**Searching crystals that contain magnesium for a target formation energy**

The task is to find, among 12 crystals that contain magnesium, a crystal whose formation energy is -0.8081 eV/atom within 0.0800 eV/atom. Each candidate is calculated in turn with MACE-MPA-0, using MACE.

Earlier calculations give the volume per atom of each candidate:

| candidate | volume per atom (Å³) |
|---|---|
| MgZnTeSe (P3m1) | 28.6 |
| La2MgZrO6 (P2_1/c) | 13.6 |
| MgCdSn2O6 (R3) | 12.5 |
| MgAl2N2 (R-3m) | 11.2 |
| MgZn5Te6 (Cm) | 30.7 |
| Mg2CdSe2S (Cmc2_1) | 26.8 |
| Mg2BiSbN4 (I-4m2) | 13.0 |
| MgHgS2 (R3m) | 25.1 |
| Li6MgCl8 (Fm-3m) | 18.7 |
| Mg7ZnS8 (P3m1) | 22.8 |
| MgBeO2 (Cm) | 9.5 |
| MgCd2Te3 (Pm) | 36.2 |

For crystals that contain magnesium, earlier results link volume per atom and formation energy: where the volume per atom is larger, the formation energy is mostly higher. This trend guides the choice. Starting with La2MgZrO6, the formation energy comes out as -3.4503 eV/atom. This is too low, so the next candidate has a larger volume per atom: MgCd2Te3, at 36.2 Å³. It gives -0.6255 eV/atom. Above the target: the next choice is MgZn5Te6, with a smaller volume per atom of 30.7 Å³, giving -0.5563 eV/atom. The rule of thumb fails for MgZn5Te6, whose result moved away from the target. The volume per atom is therefore not the only thing that counts. As the result is too high, MgZnTeSe is taken next, its volume per atom of 28.6 Å³ being smaller. The calculation gives -0.8618 eV/atom. This is the crystal sought. It was found after four runs.